Which of these 13 crystals of four elements has a refractive index of 2.483, within 0.020? The refractive index is calculated with r2SCAN in the unnamed code, one candidate at a time.

Here are the candidates together with their band gap, as found in earlier calculations.

```json
[
  {"candidate": "Mg3Be2CdTe6", "structure": "Cm", "band gap (eV)": 2.7},
  {"candidate": "BaNa2SiSe4", "structure": "I-42m", "band gap (eV)": 2.7},
  {"candidate": "Th4Se3SO4", "structure": "I4mm", "band gap (eV)": 1.3},
  {"candidate": "KLaHf2O6", "structure": "Amm2", "band gap (eV)": 4.1},
  {"candidate": "Cd2SiGeO6", "structure": "R3", "band gap (eV)": 2.7},
  {"candidate": "SrBiSbO6", "structure": "P312", "band gap (eV)": 2.3},
  {"candidate": "LaMg2TaO6", "structure": "C2/m", "band gap (eV)": 3.7},
  {"candidate": "Ga4Te2Se3S", "structure": "Cm", "band gap (eV)": 2.1},
  {"candidate": "ZrTiPb2O6", "structure": "I4mm", "band gap (eV)": 2.6},
  {"candidate": "LiZnPS4", "structure": "I-4", "band gap (eV)": 3.1},
  {"candidate": "Al2Au2SeS3", "structure": "C2", "band gap (eV)": 2.2},
  {"candidate": "La2CdSiO6", "structure": "R-3", "band gap (eV)": 4.4},
  {"candidate": "Y2ScGaN4", "structure": "Pm", "band gap (eV)": 2.0}
]
```

Among crystals of four elements, a larger band gap has mostly gone with a lower refractive index in earlier results. That is a useful guide for picking the next candidate. The search starts with LiZnPS4, which gives 2.128. Since the result is below the target, a crystal with a smaller band gap comes next. Y2ScGaN4, at 2.0 eV, gives 2.511. A linear estimate from the last two results points to a band gap of about 2.1 eV. Ga4Te2Se3S, at 2.1 eV, is the nearest of those left, and its result is 2.483. The result falls within the tolerance, so this crystal is the answer and no more candidates need checking.